Aim: among 9 crystals of space group R-3m, find one with an effective hole mass of 0.71 mₑ, within 0.04 mₑ. Candidates are calculated one by one with AM05 in SIESTA. The table lists the band gap of each candidate, as known from earlier calculations.

```
candidate   band gap (eV)
ZrHfO4              3.368
CaGeN2              0.830
AgAu3O2             0.752
SrCaO2              3.292
YAlN2               0.550
Cu3AgO2             0.673
K2BrCl              4.649
Mg3ZnSi2O8          3.606
CaCN2               3.728
```

Among crystals of space group R-3m, those whose band gap is larger have mostly shown a larger effective hole mass in earlier results. The search uses this as a guide.

The first candidate, CaCN2, gives 0.80 mₑ. The result is too high. Next comes ZrHfO4, whose band gap is smaller (3.368 eV). It gives 0.70 mₑ. With this result the search has found its crystal, after two runs.